## Tuning the band gap of Y2GaInO6 (P-6m2) by pressure

For Y2GaInO6 (P-6m2), we look for the pressure that gives a band gap of 4.27 eV, accepting a deviation of 0.02 eV. The runs are done with GPAW at the HSE06@PBE level. We took the crystal structures from an earlier relaxation with PBEsol. The runs can only be carried out at the following settings: 0, 4, 8, 12 and 16 GPa.

We start at 0 GPa and obtain 3.93 eV. The first run used a setting at one end of the available range, and its result came out too low. Only settings on one side are left to try, so the next run uses 4 GPa. It gives 4.06 eV. Drawing a straight line through the last two results, we expect the target near 10.5 GPa. The closest setting we can use is 12 GPa. It gives 4.28 eV. The result is within the tolerance, which completes the search. In total we made three runs.